This section looks for a crystal among 14 crystals that contain tin whose maximum zone-centre phonon frequency without LO shift is 141.07 cm⁻¹, within 20.00 cm⁻¹. Candidates are calculated one after another with PBEsol in CP2K. Known values of mean atomic mass for all candidates are listed here.

| candidate | structure | mean atomic mass (u) |
|---|---|---|
| SiSn3 | P3m1 | 96 |
| SnPb4Se5 | I4/mmm | 134 |
| GeSnSe4 | Imma | 85 |
| TiSnS4 | Imma | 49 |
| La3Sn | Cu3Au type | 134 |
| GeSn | zinc blende | 96 |
| Sc2SnTe | I-42d | 84 |
| Si3Ge4Sn | I-42m | 62 |
| SnC | zinc blende | 65 |
| GeSn3O8 | R-3 | 46 |
| Ge3Sn | P3m1 | 84 |
| Ag3Sn | I4/mmm | 111 |
| CoSn | NiAs type | 89 |
| ZnSnAs2 | I-42d | 83 |

Guided by earlier results for crystals that contain tin, the search assumes that a higher mean atomic mass mostly means a lower maximum zone-centre phonon frequency without LO shift.

The search begins with SiSn3, which gives 313.47 cm⁻¹.

With the result too high, SnPb4Se5 follows, having a higher mean atomic mass of 134 u. It gives 141.82 cm⁻¹.

Here the search is complete. This is the crystal that matches 141.07 cm⁻¹.